Finding a crystal with a given mean nearest-neighbour distance among crystals of space group P-6m2 that contain tin

Among 11 crystals of space group P-6m2 that contain tin, the one with a mean nearest-neighbour distance of 2.6384 Å is to be found, to within 0.0300 Å. The candidates are calculated one at a time in VASP 6.6.1 with PBEsol.

For all candidates, the mean atomic mass is known in advance. It is given in the table below.

| candidate | mean atomic mass (u) |
|---|---|
| Pt4GeSn | 161.9 |
| InNi9Sn2 | 73.4 |
| Ag2AuSn | 132.9 |
| Ta2InSnS4 | 90.5 |
| SnSiO4 | 35.1 |
| ZnSnN2 | 53.0 |
| CoAg2Sn2 | 102.4 |
| InCdAu2Sn | 148.0 |
| Au2PdSn | 154.8 |
| CoCuSn2 | 90.0 |
| Cs2SnPCl | 90.2 |

From earlier results it is known that, for crystals of space group P-6m2 that contain tin, the mean nearest-neighbour distance is mostly larger when the mean atomic mass is higher. This rule, which is limited to crystals of space group P-6m2 that contain tin, is followed here. The search is started with ZnSnN2. Its mean nearest-neighbour distance comes out as 2.0961 Å. The result lies below the target. For this reason Ag2AuSn is taken next, as its mean atomic mass is higher (132.9 u). A value of 2.8862 Å is obtained. If a straight line is drawn through the last two results, the target is expected at a mean atomic mass of about 107.8 u. The closest candidate left is CoAg2Sn2 (102.4 u), for which 2.6377 Å is obtained. The target, 2.6384 Å, is met within the tolerance, so the search ends with this crystal after three runs.